The maximum zone-centre phonon frequency without LO shift of EuTe (rock salt) is to be brought to 130.69 cm⁻¹, within 1.00 cm⁻¹, by a suitable choice of biaxial strain in the (001) plane. The calculations use PET-OMat-S in UPET. For this question the available settings are -3, -2, -1 and 0 %. No other values can be computed.

At 0 %, the first run yields 105.66 cm⁻¹. The search began at the edge of the available settings, where the result came out too low. This leaves one direction open, and the run with -2 % gives 121.83 cm⁻¹. A straight line through the last two runs reaches the target at about -3.1 %. The nearest available setting is -3 %, which gives 130.29 cm⁻¹. Since this falls within the tolerance, the search is complete after three runs.

The following table records each of these runs in sequence, from the first to the last.

```
strain (%)	max. phonon at Γ, no LO shift (cm⁻¹)
0	105.66
-2	121.83
-3	130.29
```